The aim of this numerical experiment is to find the thickness of a hydrogen-capped film with (110) faces at which the band gap of C (diamond) reaches 3.19 eV, within 0.03 eV, using HSE06@PBE calculations in GPAW. As a preliminary step, the crystal structures had been relaxed with PBEsol, and these structures were then used unchanged. Runs are available at 3.8, 5, 6.3 and 7.5 Å and at no other setting.

The search opens with a run at 3.8 Å, which gives 3.58 eV. With the first run placed at the outermost setting and its result above the target, every remaining candidate lies on one side. The next step is 5 Å, and it gives 3.18 eV. The target of 3.19 eV is thus met within the tolerance, which concludes the search.